Using PBE in Quantum ESPRESSO, we look for the strain along [001] under uniaxial stress that brings the volume per atom of Cd5Te2SeS2 (I-4m2) to 30.63 Å³, within 0.02 Å³. We treat the settings as a discrete list: -2.4, -1.2, 0, +1.2 and +2.4 %. A run at any value outside this list is not possible.

The first run, at 0 %, gives 30.72 Å³. So far the result is too high. We know that stretching a crystal usually gives it more volume. This points us to −2.4 %, and the run there gives 30.56 Å³. We fit a straight line to the last two runs and read off about −1.3 %. The run at −1.2 %, nearest to that, gives 30.64 Å³. We are now within the tolerance, so no further run is needed. The search takes three runs in total.